### Which of the crystals of four elements has the wanted band gap

The target is a band gap of 2.82 eV, within 0.20 eV, among 11 crystals of four elements. Each candidate's band gap is calculated in turn with HSE06 in VASP 6.6.1. The structures used here were relaxed beforehand with r2SCAN. The candidates and their known mean atomic masses are as follows.

```
candidate   structure  mean atomic mass (u)
PdPt3Te7Se         P1                138.65
Zr2HfTiS8        C2/m                 55.44
ScAlMgO4          R3m                 22.89
Ag2HgSnTe4       Amm2                130.68
ZrTiGe2O8        Immm                 34.36
ScAl2GaS6          R3                 36.10
ScGaIn2O6       P-6m2                 44.03
GaInCdO4         Imma                 51.56
AlGaFe2Co4     P4/mmm                 55.52
Ba2ZnWO6        Fm-3m                 61.99
Ag6AsPS8           Pm                 63.10
```

Among crystals of four elements, a higher mean atomic mass has mostly gone with a smaller band gap in earlier results. That guided the choice here.

I started with Ag6AsPS8. Its band gap comes out as 1.86 eV. The value is too low, so a lower mean atomic mass is needed. ScGaIn2O6, at 44.03 u, gives 3.54 eV. A straight line through the last two results puts the target at a mean atomic mass of about 52.20 u. Of those left, GaInCdO4 comes nearest (51.56 u), and it gives 2.75 eV. This crystal is the one being sought, so the search ends after three runs.